## Finding a crystal of the required elastic constant C44 among crystals of space group P3m1

We are looking for a crystal with an elastic constant C44 of 56.88 GPa, give or take 3.00 GPa, among 10 crystals of space group P3m1. Each candidate is calculated in turn with PBE, using VASP 6.6.1. From earlier work, the mean nearest-neighbour distance of each candidate is as follows.

```
candidate,mean nearest-neighbour distance (Å)
MgHg2Te2Se,2.745
Zn5CdSe2S4,2.388
Al2SbP,2.471
HgCdTe2,2.874
B4AsPN2,1.716
LuBiO3,2.296
InAgPCl,2.497
GaAlN2,1.922
MnZnSO,2.114
Al2AsP,2.412
```

For crystals of space group P3m1, earlier data show a lower elastic constant C44 mostly accompanying a larger mean nearest-neighbour distance. That trend informs which candidate comes next.

We begin with GaAlN2. Its elastic constant C44 is calculated as 96.95 GPa. Above target, hence a candidate with a larger mean nearest-neighbour distance: LuBiO3, with 2.296 Å, giving 54.86 GPa. This crystal is the one sought, and the search ends.